The task is to find, among 11 crystals that contain scandium, a crystal whose density is 6.260 g/cm³ to within 0.100 g/cm³. Candidates are computed one by one with PBE+D3(BJ) in the unnamed plane-wave code.

The candidates and their known mean atomic masses are as follows.

| candidate | structure | mean atomic mass (u) |
|---|---|---|
| ScB7N8 | P-6m2 | 15 |
| Sc2SeS2 | P-3m1 | 47 |
| ScNbS4 | I-4 | 44 |
| ScSb3Te2Se | R3m | 106 |
| ScBiTe2S | R3m | 108 |
| Sc2H3Br3 | R32 | 42 |
| ScSbTe2Se | R3m | 100 |
| ScSbTe3 | C2/m | 110 |
| ScSbTeSe2 | R3m | 90 |
| ScNbSe2S2 | Pm | 60 |
| ScGaTe3 | P3m1 | 99 |

Earlier results for crystals that contain scandium show that those with a higher mean atomic mass mostly have a higher density. This guides the choice of the next candidate.

The search begins with ScNbSe2S2, which gives 4.713 g/cm³.

The value is below the target, so we turn to a crystal with a higher mean atomic mass. For ScSbTeSe2, at 90 u, the result is 5.728 g/cm³.

A straight line through the last two results puts the target at a mean atomic mass of about 106 u. Of the candidates left, ScSb3Te2Se comes nearest (106 u), and it gives 6.329 g/cm³.

The search is therefore over: this crystal meets the requirement.